A crystal with a chosen bulk modulus among crystals that contain aluminium

Using MACE-MPA-0 in MACE, we calculate the bulk modulus of 15 crystals that contain aluminium one after another until one reaches 211.49 GPa within 6.00 GPa. The following table gives the volume per atom of each candidate as obtained in earlier calculations.

| candidate | volume per atom (Å³) |
|---|---|
| Al2Ru (P4/mmm) | 16.8 |
| GaAlSb2 (P3m1) | 29.9 |
| Ti3Al2Ni2Cu3 (Amm2) | 13.8 |
| Al2GaIn3Sb4As2 (Cm) | 30.7 |
| TiAl2CoNi2 (Amm2) | 12.4 |
| AlInO3 (R-3) | 10.8 |
| AlIn2Fe3Co6 (Immm) | 12.8 |
| AlGa2N3 (Cmc2_1) | 11.4 |
| AlCoCuRu (P4mm) | 12.5 |
| CaAl2Ga2 (Imm2) | 20.3 |
| AlIn3S6 (R3) | 21.3 |
| TiAl2Co (P4/mmm) | 14.0 |
| Mg3AlGaO6 (R3m) | 11.3 |
| Sc2AlGa2N5 (R3m) | 10.2 |
| Y6AlGaN8 (P3m1) | 16.0 |

Earlier results for crystals that contain aluminium show that those with a larger volume per atom mostly have a lower bulk modulus, and this trend guides the choice among the candidates.

We start with Ti3Al2Ni2Cu3, whose bulk modulus comes out at 129.95 GPa. The value falls short of the target, and we choose Sc2AlGa2N5, whose volume per atom is smaller at 10.2 Å³. It gives 214.74 GPa. The result identifies this crystal as the one sought.